## AlGa6Sb7 (Imm2): adjusting pressure to reach a chosen lattice parameter b

Task for AlGa6Sb7 (Imm2): tune the pressure until the lattice parameter b hits 29.36 Å, within 0.08 Å. All runs use LDA in CP2K. We can run the calculations only at 0, 1.5, 3 and 6 GPa.

We begin with 0 GPa, which yields 30.01 Å. The value so far is too high. Since pressure usually shortens the lattice parameters, the next run moves to 1.5 GPa, which gives 29.76 Å.

A straight line through the last two runs reaches the target at about 3.9 GPa. The nearest available setting is 3 GPa, and it gives 29.54 Å. Right direction, too short a step. The next run at 6 GPa gives 29.16 Å. Neither 3 GPa nor 6 GPa gives a result within the tolerance of the target value, although 29.36 Å lies between them and the two settings are neighbours. 3 GPa is closer, at 29.54 Å. Drawing a straight line between the two results, the target falls at about 4.4 GPa.